# Finding a crystal with a given density among crystals that contain tungsten

The aim is to find which of 12 crystals that contain tungsten has a density of 5.7 g/cm³, within 0.1 g/cm³. The density is calculated with PBE+D3(BJ) in the unnamed plane-wave code, one candidate at a time.

The mean atomic mass of each candidate is known beforehand and appears in the table below.

```
candidate    structure  mean atomic mass (u)
ZrWTe2S2         P-6m2                    99
ZrW3Se8          P-6m2                   106
WMoSe4           P-6m2                    99
W4SeS7             R3m                    87
Ta2WMoO11          R3m                    55
ReW3Se2S6         P3m1                    91
ReWSe2S2          P3m1                    99
Ta2W2Se7S         P3m1                   110
W3SnS8            Imm2                    77
WTeS                Cm                   114
WSeS               R3m                    98
HfWMo2Se3S5         Pm                    79
```

Previous work on crystals that contain tungsten indicates that a higher mean atomic mass usually accompanies a higher density. This relation helps decide which candidate to try next.

1. For WMoSe4, the first candidate, the result is 8.3 g/cm³.
2. To bring the value down toward the target, we move to a lower mean atomic mass with Ta2WMoO11, whose mean atomic mass is 55 u. Its result is 5.7 g/cm³.

Its result matches the target of 5.7 g/cm³ within the tolerance, so the search stops after two runs with this crystal.